The target is a formation energy of -0.2893 eV/atom, with a tolerance of 0.0200 eV/atom. The candidates are 11 crystals of space group I4mm that contain selenium. The formation energy comes from PBE calculations in GPAW, one crystal at a time.

Below is the volume per atom for every candidate. These values were calculated earlier.

| candidate | volume per atom (Å³) |
|---|---|
| WSnSe5 | 47.502 |
| HfWSe5 | 40.731 |
| TaSbSe5 | 47.025 |
| VMoSe5 | 36.145 |
| ZrWSe5 | 41.174 |
| TaVSe5 | 37.863 |
| ZnPb2Te2Se | 29.996 |
| MgPb2Te2Se | 30.765 |
| TiWSe5 | 37.955 |
| HgPb2Te2Se | 31.996 |
| CdPb2Te2Se | 31.272 |

Within crystals of space group I4mm that contain selenium, the formation energy is mostly higher where the volume per atom is larger. Earlier results show this trend. It guides which candidate comes next.

Starting with MgPb2Te2Se gives -0.5676 eV/atom.

This is too low. A crystal with a larger volume per atom is next: ZrWSe5, with 41.174 Å³. It gives -0.2773 eV/atom.

This crystal is the one sought. The search ends.